Search over biaxial strain in the (001) plane for SnO2 (rutile). Goal: lattice thermal conductivity at 300 K 41.0 W/(m K) ± 0.3 W/(m K). Each run uses PET-MAD-S 1.6 in UPET. Runs are available only at -1.5, 0, +1.5 and +3 %.

The search begins at 0 %, with a result of 42.9 W/(m K).

This is above the target. To find which way to go, a second run follows at −1.5 %. It gives 43.1 W/(m K).

Moving the other way, to +3 %, gives 36.7 W/(m K).

Bracketed by 0 % and +3 %. The run at +1.5 % gives 40.8 W/(m K).

The target is 41.0 W/(m K), and this result is within tolerance. The search ends after four runs.